Here we search for the pressure that brings the volume per atom of ZnSe (rock salt) to 18.3 Å³ within 0.1 Å³, using rSCAN in VASP. Keep in mind that runs are possible only at 0, 2, 4 and 8 GPa.

The starting run at 0 GPa comes out at 18.8 Å³. The current value is too high, and since pressure lowers the volume per atom, we choose 4 GPa for the next run. It yields 18.0 Å³. Fitting a straight line through the last two results gives about 2.5 GPa. The next run is at 2 GPa, as close as we can get, and it gives 18.3 Å³. With this, we are within the tolerance of the target, and no further runs are needed.